Selecting from crystals that contain calcium by effective hole mass

Which of 16 crystals that contain calcium has an effective hole mass of 0.947 mₑ, within 0.090 mₑ? We calculated the effective hole mass with PBE in Quantum ESPRESSO, one candidate at a time.

For each candidate, the band gap is known from earlier calculations, as shown in the following table.

\begin{tabular}{lr}
\hline
candidate & band gap (eV) \\
\hline
CaMg2As2 (P-3m1) & 1.25 \\
CaF2 (Pnma) & 7.45 \\
Na2Ca6BiSbO12 (R-3) & 2.05 \\
CaPbS2 (P4/mmm) & 0.77 \\
CaWO4 (I4\_1/amd) & 4.36 \\
Ca2PbBr6 (P-3m1) & 3.10 \\
Ca3PI3 (Pm-3m) & 1.34 \\
Ca3Zr2O7 (I4/mmm) & 3.10 \\
BaCaTi2O6 (Amm2) & 2.32 \\
CaSiGe2S5 (Cm) & 0.53 \\
Ca3Sc2N4 (C2/c) & 2.28 \\
Ca3Ga2N4 (C2/c) & 1.93 \\
CaSc2HfO6 (R3) & 4.49 \\
SrCaTeS (R3m) & 1.53 \\
Ca4Zr4S11O (P1) & 1.36 \\
CaZrO3 (Pnma) & 4.01 \\
\hline
\end{tabular}

Earlier results for crystals that contain calcium show that those with a larger band gap mostly have a larger effective hole mass. We used this to guide the choice. CaSc2HfO6 was calculated first. It gives 2.208 mₑ. To lower the result, we chose Ca2PbBr6, whose band gap is smaller (3.10 eV). This gives 0.938 mₑ. The result lies within the tolerance. This crystal is the one sought for a target of 0.947 mₑ, found after two runs.